### Choice of biaxial strain in the (10-10) plane for a target density in FeNiTe2 (P-3m1)

For FeNiTe2 (P-3m1), the density is to be brought to 9.431 g/cm³, within 0.020 g/cm³, by choice of biaxial strain in the (10-10) plane. Each run is a calculation with PBEsol in VASP 6.6.1. The calculations are restricted to the settings -4.5, -3, -1.5 and 0 %.

First run: 0 %, result 8.958 g/cm³. The last result is too low, and stretching a crystal usually lowers its density. Accordingly, −1.5 % is tried next. It yields 9.109 g/cm³. The linear estimate from the last two runs is about −4.7 %. The next run is at the nearest setting, −4.5 %, and gives 9.417 g/cm³. The deviation from the target 9.431 g/cm³ is within the tolerance. The search ends here.